Here the search runs over crystals, not settings: 11 point defects in crystals that contain tellurium, each calculated in turn with rVV10 in VASP 6.6.1, until one has a change in volume per atom of 1.13 % within 0.10 %.

From earlier calculations we already know the distance to the site's neighbours for each candidate:

```
candidate	crystal structure	defect	mean distance to neighbours (Å)
GeSnTe2	Pmn2_1	25% Bi	3.09
Ge4SnTe4S	R3m	Bi-doped, cell of 30 atoms	2.89
NbWTeSe3	P3m1	25% Bi	3.09
WMoTe4	P-3m1	Bi-doped, cell of 36 atoms	2.92
B2TeC	R3m	Se-doped, cell of 28 atoms	2.01
TiMoTe4	P-6m2	25% V	2.76
ZrMo3Te8	Pm	Bi-doped, cell of 24 atoms	2.99
ZrMoTe4	P2_1/m	25% Ta	2.85
TeSe	P2	16.7% Sb	2.78
Sb4Te3Se3	C2/m	16.7% Cl	3.16
AlGe2SbTe5	P3m1	Sn-doped, cell of 36 atoms	3.10
```

Among point defects in crystals that contain tellurium, a larger distance to the site's neighbours mostly goes with a larger change in volume per atom, according to earlier results. This helps us choose.

The calculation for Bi-doped ZrMo3Te8, the first candidate, gives 0.48 %. That is too low, so the next crystal should have a larger distance to the site's neighbours: Sb4Te3Se3 with 16.7% Cl, with 3.16 Å. It gives 1.11 %. This crystal meets the target within the tolerance, and the search ends after two runs.